Finding the strain along [1-100] under uniaxial stress that gives BN (P6_3/mmc) a chosen band gap

For BN (P6_3/mmc), we searched for the strain along [1-100] under uniaxial stress at which the band gap equals 5.868 eV to within 0.010 eV, using evGW0@r2SCAN as implemented in VASP 6.6.1. The geometries entering these calculations come from a prior relaxation with r2SCAN+rVV10. Only the settings 0, +1.2, +2.4 and +3.6 % are accessible in these calculations.

Starting at 0 %, we obtain 6.158 eV.

Because the first run was made at an extreme setting and its value came out too high, the search can move in one direction only. With +1.2 %, the result is 6.055 eV.

The linear estimate based on the last two runs is about +3.4 %. At +3.6 %, the nearest setting available, the result is 5.861 eV.

This is within the tolerance of the target, and the search ends here.

The following table gives the complete list of runs, kept in the order in which they were done.

| strain (%) | band gap (eV) |
|---|---|
| 0 | 6.158 |
| 1.2 | 6.055 |
| 3.6 | 5.861 |